The target is a band gap of 1.4 eV, within 0.1 eV, among 10 crystals that contain aluminium. Each candidate is calculated separately with r2SCAN+D3(BJ) in GPAW. Before these calculations, all structures had been relaxed with PBE.

The mean atomic mass of each candidate is already known:

```
candidate	structure	mean atomic mass (u)
AlP	wurtzite	29
Al3Ga2InN6	Cm	35
AlInSbAs	Pmn2_1	85
AlGa2As3	C222_1	65
Al6Sb2AsP3	C2	48
AlInAsP	Pmm2	62
AlBSbAs	R3m	59
Al5InN6	Cm	28
GaAl3As4	P-4m2	56
AlN	wurtzite	20
```

In earlier results for crystals that contain aluminium, mean atomic mass and band gap mostly move in opposite directions, a higher mean atomic mass coming with lower values of band gap. The next candidate is chosen accordingly.

The search starts with Al3Ga2InN6: 2.5 eV.

This is above the target. A candidate with a higher mean atomic mass should help, and GaAl3As4 has one, at 56 u. Its result is 1.8 eV.

Through the last two results, a straight line meets the target near a mean atomic mass of 68 u. AlGa2As3, with 65 u, is closest of those left and gives 1.2 eV.

By a straight line through the last two points, the target lies at a mean atomic mass near 62 u. The closest candidate left, AlInAsP at 62 u, yields 1.4 eV.

That meets the target of 1.4 eV, and the search stops after four runs.